For In4As2PN (Cm), the aim is to locate the biaxial strain in the (001) plane at which the density equals 5.594 g/cm³ within 0.006 g/cm³. The runs below were done with PBEsol in Quantum ESPRESSO. For this question the available runs cover 0, +0.8, +1.6 and +2.4 % only.

At 0 %, the starting point, the calculation yields 5.708 g/cm³. So far the result is too high. It is known that stretching a crystal usually lowers its density, so +0.8 % is the natural next step, and it gives 5.668 g/cm³. A linear estimate from the last two results puts the target near +2.28 %, so the next run is at +2.4 %, the closest setting available, and gives 5.591 g/cm³. This meets the target of 5.594 g/cm³ within the tolerance, and the search is complete.